### Point defects in crystals that contain tantalum with a specified change in volume per atom

Target: change in volume per atom = 2.2 % ± 0.1 %. Candidates: 12 point defects in crystals that contain tantalum. Method: r2SCAN+D3(BJ) in GPAW, one candidate per run.

Known distance to the site's neighbours of the candidates (earlier calculations):

```
candidate	crystal structure	defect	mean distance to neighbours (Å)
Ta2W2TeSe7	Cm	I-doped, cell of 24 atoms	2.79
TaWSe2S2	P3m1	12.5% P	2.41
TaWS4	P-3m1	12.5% As	2.78
TaMoSe2S2	P-6m2	Cl-doped, cell of 24 atoms	2.58
TaWSeS3	P3m1	16.7% Sb	2.98
TaMoSe3S	P3m1	16.7% P	2.44
TaSe2	P6_3/mmc	25% V	2.52
Ta2Se	P4/nmm	Te-doped, cell of 24 atoms	2.88
TaS2	CdI2 type	Br-doped, cell of 27 atoms	2.76
Ta2WMoS8	Pmm2	12.5% Cl	2.51
TaMoSeS3	P3m1	16.7% As	2.52
ZrHfTa2Te8	P2/m	Nb-doped, cell of 24 atoms	2.82
```

In earlier results for point defects in crystals that contain tantalum, the change in volume per atom mostly rises with the distance to the site's neighbours: a larger distance to the site's neighbours goes with a larger change in volume per atom. The candidates are chosen accordingly.

Ta2WMoS8 with 12.5% Cl is calculated first. Its change in volume per atom is −0.4 %. The result falls short of the target. The next candidate has a larger distance to the site's neighbours: Nb-doped ZrHfTa2Te8 (2.82 Å), giving −0.1 %. The value is below the target, which calls for a larger distance to the site's neighbours. TaWSeS3 with 16.7% Sb, at 2.98 Å, gives 2.9 %. A straight line through the last two results puts the target at a distance to the site's neighbours of about 2.94 Å. Of the crystals left, Te-doped Ta2Se comes nearest, with 2.88 Å, and gives 2.2 %. This is the crystal sought. The search is complete after four runs.